## Screening crystals that contain magnesium for a specified Young's modulus

The question in this section is which of 12 crystals that contain magnesium has a Young's modulus of 43 GPa, to within 3 GPa. The Young's modulus was calculated one candidate at a time with PBE in VASP. The formation energy of each candidate is already known from earlier calculations and is listed in the table below.

| candidate | structure | formation energy (eV/atom) |
|---|---|---|
| MgCd2Se2S | P-3m1 | -0.7230 |
| Mg6Te3Se2S | P-62m | -1.0021 |
| Mg2CdSbCl3 | P4/mmm | -1.0114 |
| MgO | zinc blende | -2.6262 |
| BaMgTi2O6 | Pmm2 | -2.9412 |
| MgZn2O3 | P3m1 | -1.8485 |
| Mg2CdAsCl3 | P4/mmm | -1.1233 |
| MgHgTe2 | P6_3mc | -0.5075 |
| Mg5ZnSe6 | Cmmm | -1.0937 |
| MgZn3Cd2O6 | C222 | -1.4704 |
| Mg2C2S3O3 | C2 | -1.0905 |
| MgZn3Se4 | P-43m | -0.8339 |

In earlier results for crystals that contain magnesium, the formation energy and the Young's modulus mostly move in opposite directions, with a higher formation energy going with a lower Young's modulus, and this guided the choice.

First, MgO was calculated, and the result is 127 GPa. Since the result is too high, I moved to MgHgTe2, whose formation energy is higher at -0.5075 eV/atom, and this gives 33 GPa. Based on a straight line through the last two results, the formation energy needed is about -0.7329 eV/atom. The closest remaining candidate is MgCd2Se2S (-0.7230 eV/atom), giving 85 GPa. The closest result obtained was 33 GPa, for MgHgTe2. According to the trend in the results and the guiding rule, a formation energy between -0.7230 eV/atom and -0.5075 eV/atom would be needed, but no candidate left to try had a value in that range, and so the search was brought to an end at this point.